At which share of Mo replaced by W does the density of states near the Fermi level of AlMo3 (Immm) reach 0.72 states/eV per atom, within 0.01 states/eV per atom? Calculations with PBE in CP2K 2026.2 answer this. Only the values 0, 33.3, 66.7 and 100 % can be sampled in the calculations.

At 33.3 %, the first run gives 0.69 states/eV per atom. The value is too low. With one run, the direction is not yet known. A second run at 0 % gives 0.71 states/eV per atom. The result is within the tolerance, so the search stops. In total we made two runs.